We sought the strain along [010] under uniaxial stress at which the transverse strain of Ni8SiGe3 (Pmm2) reaches -0.336 %, within 0.030 %, using r2SCAN calculations in VASP. Only the settings -1.5, -0.75, +0.75 and +1.5 % are accessible in the present set of runs.

Starting from -1.5 %, we obtain 0.331 %.
At this stage the result was too high. It is known that a crystal that is stretched in one direction usually shrinks across it, so -0.75 % was chosen next, giving 0.164 %.
At +1.5 %, the setting closest to the linear estimate of +1.50 %, the result is -0.322 %.
The result agrees with the target of -0.336 % within the tolerance, so the search stopped here.